For ZnCr2S4 (spinel), we look for the biaxial strain in the (001) plane that gives a volume per atom of 17.87 Å³, accepting a deviation of 0.02 Å³. The runs are done with GPAW at the PBE level. Keep in mind that calculations are possible at -2.4, -1.6, -0.8 and 0 % and at no other settings.

The starting point is -1.6 %, with a result of 17.73 Å³.

Known from physics: stretching a crystal usually gives it more volume. With the current value too low, the search moves to 0 % and obtains 18.03 Å³.

From a linear estimate through the two most recent runs, the target should lie at about -0.85 %. The next run is at -0.8 %, the nearest available setting, and gives 17.88 Å³.

This lies within the tolerance around the target of 17.87 Å³, so the search ends after three runs.